We want to find, among 14 crystals of space group Aea2, one with a band gap on the k-point mesh of 3.9 eV, give or take 0.2 eV. Candidates are calculated one after another with PBE+U in VASP 6.6.1. A gap below 0.1 eV counts as zero.

We already have the formation energies of all the candidates from earlier work:

| candidate | formation energy (eV/atom) |
|---|---|
| Sr3VCoO7 | −2.64 |
| SrNb2Ni2O9 | −2.29 |
| EuTa2Bi2O9 | −2.83 |
| CoCu5O4 | −0.68 |
| CaNb2Cr2O9 | −2.77 |
| Sr3NbCoO7 | −2.85 |
| SrV2Sb2O9 | −2.31 |
| BaSrNiF6 | −3.45 |
| BaSrCoF6 | −3.56 |
| Li4FeAgO4 | −1.72 |
| Cr2SnO6 | −1.88 |
| Li5MnO4 | −2.09 |
| BaSrFeF6 | −3.65 |
| FeCu5O4 | −0.71 |

Earlier results for crystals of space group Aea2 show that those with a higher formation energy mostly have a smaller band gap on the k-point mesh, which guides the choice.

For SrNb2Ni2O9, the first candidate, the calculated band gap on the k-point mesh is 0.0 eV. Since the value is too low, a crystal with a lower formation energy comes next. That is BaSrFeF6, at −3.65 eV/atom, and it yields 3.9 eV. The result meets the target of 3.9 eV, so this is the crystal we wanted.